At which biaxial strain in the (0001) plane does the maximum zone-centre phonon frequency without LO shift of SiC (P6_3mc) reach 872.95 cm⁻¹, within 1.00 cm⁻¹? We answer this with calculations using PBE in VASP. Runs are available at 0, +1.2, +2.4 and +3.6 % and at no other settings.

We start at +1.2 % and get 883.25 cm⁻¹.

We are above the target, so we need a second point to see the trend. At +3.6 % we get 865.03 cm⁻¹.

The straight line through our last two points crosses the target near +2.6 %. Running at +2.4 %, the closest setting, gives 873.58 cm⁻¹.

This lies within the tolerance, so we are done.